At which uniaxial strain along z does PbSe (rock salt) reach a band gap of 0.48 eV, within 0.01 eV? We determine this by PBE calculations with the unnamed plane-wave code. The runs can only be carried out at the following settings: -4.07, 0, +1.87 and +3.59 %.

Run 1 is made at 0 %. Result: 0.43 eV. This is too low, and one point alone does not tell us which way to move. The second run, at +3.59 %, gives 0.50 eV.

The last two runs, joined by a straight line, point to roughly +2.6 %. At +1.87 %, the nearest setting available, the result is 0.48 eV. The result is within the tolerance, which completes the search. In total we made three runs.